Using the unnamed code with PBE, we searched for the share of Sc replaced by Mn that brought the lattice parameter c of BaSc4Si3 (P4/mmm) to 8.98 Å, within a tolerance of 0.01 Å. Only the settings 0, 6.25, 12.5 and 25 % were available for the calculations.

We started at 0 % and obtained 9.01 Å.

With the first result too high at an end of the available range, all remaining candidates lay on a single side. 12.5 % was tried next and gave 8.93 Å.

A linear estimate based on the last two runs gave about 4.7 %, and the next calculation was made at the nearest setting, 6.25 %. It gave 8.98 Å.

The result was accordingly accepted as matching the target of 8.98 Å, and the search was stopped.